# A search over crystals that contain gold for a given elastic constant C12

The task is to pick out, from 13 crystals that contain gold, a crystal whose elastic constant C12 is 82.5 GPa within 5.0 GPa. Each candidate is calculated in turn with SevenNet-l3i5, using SevenNet.

Earlier calculations give the volume per atom for every candidate, as follows:

```
candidate           volume per atom (Å³)
NiCu2AuSn4 (P3m1)                  19.74
Cu2AuSn (P-6m2)                    18.16
InCoAu2Bi (P3m1)                   22.88
AuPt7 (Fm-3m)                      15.96
CuAuSnBi (P3m1)                    22.83
ScAuF4 (R-3m)                      13.85
AlCuAu2 (I-4m2)                    15.80
Ag2Au7 (P-31m)                     18.09
Al2CuAuO4 (P-6m2)                  10.88
Rb3K3Au2O2 (P-4m2)                 32.76
CuAu2Ge3 (P-3m1)                   18.71
CuAu3 (Cu3Au type)                 16.66
AuPt2Sn (Heusler)                  17.74
```

Among crystals that contain gold, a larger volume per atom has mostly gone with a lower elastic constant C12 in earlier results. That helped decide which candidate to try. I started with AuPt7, which gave 207.6 GPa. Since the result is above the target, I moved to a larger volume per atom and took Rb3K3Au2O2 (32.76 Å³), which gave 9.2 GPa. The value is too low, so the next choice was InCoAu2Bi, whose volume per atom is smaller at 22.88 Å³. It came out at 64.5 GPa. From the two latest results, a straight line suggests a volume per atom of roughly 19.66 Å³. Among the remaining candidates, NiCu2AuSn4 is closest with 19.74 Å³. Its result was 76.7 GPa. A linear estimate from the last two results points to a volume per atom of about 18.25 Å³. I took Cu2AuSn, the nearest of those left with 18.16 Å³, and got 105.2 GPa. Drawing a straight line through the last two results, the target should lie near a volume per atom of 19.42 Å³. The closest remaining candidate is CuAu2Ge3 (18.71 Å³), which gave 82.0 GPa. Since that is close enough to 82.5 GPa, this crystal is the one the search was meant to find, and the search ends after six runs.